I looked for the number of layers at which the band gap of WSeS (P6_3mc) comes to 0.41 eV, within 0.09 eV, using PBE+D3(BJ) in GPAW. We can only run the calculations at 1, 2, 3 and 4 layers.

At 1 layer, the first run gives 1.79 eV. With the first run at the limit of the range giving a value that was too high, every remaining setting lies on one side of it. Next in line was 2 layers, which gave 1.01 eV. Right direction, too short a step. Going further, to 4 layers, gives 0.00 eV. The target lies between the results at 2 layers and 4 layers, so the next run is at 3 layers, between them. It gives 0.37 eV. The result is within the tolerance. The search is finished after four runs.